# Which of the crystals that contain tungsten has the wanted longitudinal speed of sound?

Among 9 crystals that contain tungsten, we look for one with a longitudinal speed of sound of 5.898 km/s, within 0.100 km/s. The longitudinal speed of sound is calculated with PET-OMAD-S using UPET, for one candidate after another.

We start from the mean atomic mass, which is known for all candidates. It is listed here:

```
candidate,mean atomic mass (u)
Ti2W3 (C2/m),129.5
TaNbW2 (F-43m),160.4
AlW2N (P6_3/mmc),102.2
W4Si3Ge5 (Imm2),98.6
WN2 (P6_3/mmc),70.6
TaWGe (P3m1),145.8
WMoSi4 (Pmmn),65.4
ZrCu2WO6 (R-3),49.8
TiNbAl2W2C2 (P3m1),73.3
```

For crystals that contain tungsten, a higher mean atomic mass has mostly gone together with a lower longitudinal speed of sound in earlier results. We use this to decide which candidate to try.

1. First we calculate WN2 and obtain 7.190 km/s.
2. This is too high, so a crystal with a higher mean atomic mass comes next: AlW2N, with 102.2 u. It gives 5.283 km/s.
3. Joining the last two results with a straight line points to a mean atomic mass near 92.0 u. The closest remaining candidate is W4Si3Ge5, at 98.6 u, which yields 5.883 km/s.

This matches the target within the tolerance, so this crystal is the one we were looking for.